**Worked example: the strain along [010] under uniaxial stress at which ScNbPb2O6 (Pmm2) reaches a given mean nearest-neighbour distance**

At what strain along [010] under uniaxial stress does the mean nearest-neighbour distance of ScNbPb2O6 (Pmm2) reach 2.0534 Å, to within 0.0004 Å? We answer this with calculations using LDA in SIESTA. The calculations can be carried out only at the following settings: -1.6, -0.8, 0, +0.8 and +1.6 %.

The first run, at 0 %, gives 2.0499 Å. As the current value is too low and stretching a crystal usually moves its atoms apart, the search moves to +0.8 %. This gives 2.0517 Å. A linear estimate from the last two runs puts the target at roughly +1.56 %. The nearest setting we can use is +1.6 %, and there the result is 2.0535 Å. The value is now close enough to 2.0534 Å, and no further runs are needed.